Of 13 crystals that contain nitrogen, which reaches a band gap of 3.304 eV, within 0.200 eV? Calculations with PBE0@PBE in GPAW answer this, one candidate at a time. The crystal structures had been relaxed with PBEsol before these calculations.

The mean atomic mass of each candidate is already known:

| candidate | mean atomic mass (u) |
|---|---|
| LiZnN (half-Heusler) | 28.8 |
| Al2GaN3 (I4/mmm) | 27.6 |
| LiMgN (half-Heusler) | 15.1 |
| Al7GaN8 (Cm) | 23.2 |
| GaN (wurtzite) | 41.9 |
| AlN (rock salt) | 20.5 |
| AlIn2N3 (P6_3mc) | 49.8 |
| Y2GaInN4 (P2/m) | 52.3 |
| In4N3Cl3 (Cm) | 60.8 |
| AlGa3In2N6 (P3m1) | 45.8 |
| GaPN2O (Cm) | 28.9 |
| Al4N3F3 (C2) | 20.7 |
| Ga3InN4 (P3m1) | 47.5 |

Among crystals that contain nitrogen, those with a higher mean atomic mass have mostly had a smaller band gap in earlier results, and the search uses this.

First candidate: Al2GaN3. Its band gap comes out as 4.635 eV.

Too high. Next is a crystal with a higher mean atomic mass: GaN, at 41.9 u. It gives 3.859 eV.

Following a linear estimate, the target should lie at a mean atomic mass of about 52.1 u. No remaining crystal is closer to this than Y2GaInN4, at 52.3 u. Its result is 3.408 eV.

This meets the target within the tolerance, so the search ends here with this crystal.